The question here is at which strain along [001] under uniaxial stress the transverse strain of ZnSe (zinc blende) reaches 0.38 %, within 0.07 %. We answer it with Stillinger-Weber calculations in LAMMPS 22 Jul 2025. The available settings are limited to -2, -1, +1 and +2 %.

Our first try is at +1 %, which gives -0.34 %. Our current value is too low, and a crystal that is stretched in one direction usually shrinks across it. The search therefore moves to -1 %, which gives 0.34 %. The result is close enough to the target, so we are done after two runs.